## The density of AlGa3SbP3 (Pmm2) as a function of share of Ga replaced by In

For AlGa3SbP3 (Pmm2), which share of Ga replaced by In brings the density to 4.282 g/cm³, give or take 0.020 g/cm³? We find out by running r2SCAN in VASP. Only the settings 0, 16.7, 66.7, 83.3 and 100 % can actually be computed here.

We start at 66.7 % and get 4.503 g/cm³. The value is too high, and one run alone does not show the direction, so we add a run at 100 %. Result: 4.620 g/cm³.

A linear estimate from the last two points puts the target near 4 %, so we run at 0 %, the closest setting, and get 4.209 g/cm³. The last two runs, joined by a straight line, point to roughly 18 %. We take 16.7 %, the nearest option, which gives 4.293 g/cm³. This lands close enough to 4.282 g/cm³, and we stop.